# Search over strain along [0001] under uniaxial stress for the mean nearest-neighbour distance of W4MoN5 (P-6m2)

W4MoN5 (P-6m2), mean nearest-neighbour distance. Want 2.1755 Å, within 0.0007 Å. Will scan strain along [0001] under uniaxial stress. PBEsol calculations in Quantum ESPRESSO. Settings are limited to 0, +1, +2 and +3 %. Other values cannot be run.

Run 1, at 0 %, gives 2.1707 Å.

The result is too low. From physics, stretching a crystal usually moves its atoms apart. So the search goes to +2 %. It gives 2.1798 Å.

A line through the last two points hits the target near +1.1 %. Closest option is +1 %. Got 2.1754 Å.

This is within the tolerance of the target. The search ends.

Full list of runs, in sequence:

```
strain (%),mean nearest-neighbour distance (Å)
0,2.1707
2,2.1798
1,2.1754
```